This search looked for the biaxial strain in the (0001) plane that brought the mean nearest-neighbour distance of Al3InO6 (R3) to 1.9125 Å, with a tolerance of 0.0020 Å, using PBEsol in VASP. Runs were possible only at the following settings: -1.2, 0, +1.2 and +2.4 %.

Starting at 0 %, the calculated value was 1.8985 Å. Because stretching a crystal usually moves its atoms apart, a result that was too low indicated which side to search next. The workflow ran +1.2 % and obtained 1.9114 Å. The result lay close enough to the target of 1.9125 Å, so the search stopped here.